We look for the pressure at which LaYGa2O6 (P4/mmm) has a lattice parameter a of 3.818 Å, within 0.002 Å. All runs use PBEsol in VASP. Runs are possible only at 0, 2, 4 and 6 GPa.

We start at 0 GPa and obtain 3.829 Å. It is known that pressure usually shortens the lattice parameters. With the value too high, the next setting is 4 GPa, and it gives 3.805 Å. The last two runs, joined by a straight line, point to about 1.8 GPa. The nearest setting available is 2 GPa, which gives 3.817 Å. The result meets the target of 3.818 Å within tolerance, and the search is complete.